Determination of the biaxial strain in the (0001) plane at which In2SbP (R-3m) attains a prescribed density

Runs at different values of the biaxial strain in the (0001) plane were performed with PBEsol in VASP in order to bring the density of In2SbP (R-3m) to 6.66 g/cm³, within 0.01 g/cm³. Runs are possible at 0, +1, +2 and +3 % only, and no other settings were considered.

A first run at +1 % gives 6.60 g/cm³. Because stretching a crystal usually lowers its density, and the current value is too low, the search was moved to 0 %. There, 6.66 g/cm³ was obtained. This is within the tolerance of the target, 6.66 g/cm³, and the search was ended after two runs.